At which biaxial strain in the (001) plane does the volume per atom of Si5C3 (Cm) come to 12.399 Å³, within 0.020 Å³? This was determined from r2SCAN calculations in VASP. Only the settings -2.4, -1.6, -0.8 and 0 % are accessible in the present set of runs.

The first run, at 0 %, gives 12.668 Å³.

At this stage the result was too high. It is known that stretching a crystal usually gives it more volume, so -1.6 % was chosen next, giving 12.402 Å³.

Since this result is within the tolerance, no further runs were needed. In total, the search took two runs.